Matching a target ionisation energy within a set of films with (11-20) faces

The question here is which of 12 films with (11-20) faces has an ionisation energy of 5.086 eV, within 0.040 eV, where the ionisation energy is calculated with PBE in CP2K 2026.2 one candidate at a time. The table below collects the band gap for every candidate, taken from earlier calculations.

| candidate | crystal structure | film | band gap (eV) |
|---|---|---|---|
| GaInTe2(11-20) | R-3m | 4.3 Å | 0.600 |
| GaCuO2(11-20) | P6_3/mmc | 7.6 Å | 0.413 |
| AlGa2In2As5(11-20) | R3m | 4.2 Å | 1.636 |
| MgZn2CdO4(11-20) | P3m1 | 6.7 Å | 1.257 |
| KYS2(11-20) | R-3m | 4.1 Å | 3.038 |
| Ga2AsP(11-20) | R3m | 5.9 Å | 0.454 |
| GaAlP2(11-20) | R3m | 5.8 Å | 0.548 |
| Zn3Cd2Te3Se2(11-20) | R3m | 6.6 Å | 1.667 |
| CdSiN2(11-20) | R3m | 4.8 Å | 0.470 |
| Ga2S3(11-20) | R-3c | 6.2 Å | 1.144 |
| Ga5In3As2N10(11-20) | – | 8 Å, As at the surface | 1.198 |
| Si4GeC(11-20) | P3m1 | 3.6 Å | 0.521 |

Earlier results for films with (11-20) faces show that those with a larger band gap mostly have a higher ionisation energy, and this guides which candidate to try next.

Starting with GaCuO2(11-20), the ionisation energy is 4.750 eV. Below target. The next choice is Ga2S3(11-20), with a larger band gap of 1.144 eV. Its result is 5.991 eV. Drawing a straight line through the two latest results suggests a band gap of roughly 0.611 eV. The closest remaining crystal is GaInTe2(11-20), at 0.600 eV, which yields 5.264 eV. Fitting a straight line through the two most recent results gives a band gap of about 0.467 eV, and the nearest remaining candidate, CdSiN2(11-20) at 0.470 eV, yields 5.119 eV. With this result the search is complete, as this crystal is the one we set out to find.